We looked for the strain along [1-100] under uniaxial stress at which LaAlS3 (R-3c) has a transverse strain of -0.9 %, to within 0.1 %, using r2SCAN in VASP. Runs were only possible at -3, -1.5, +1.5 and +3 %.

At +1.5 %, the first calculation gave -0.5 %. Because a crystal that is stretched in one direction usually shrinks across it and the last result was too high, the next setting followed directly: +3 %. Its run gave -0.9 %. The value was within the tolerance, so we stopped after two runs.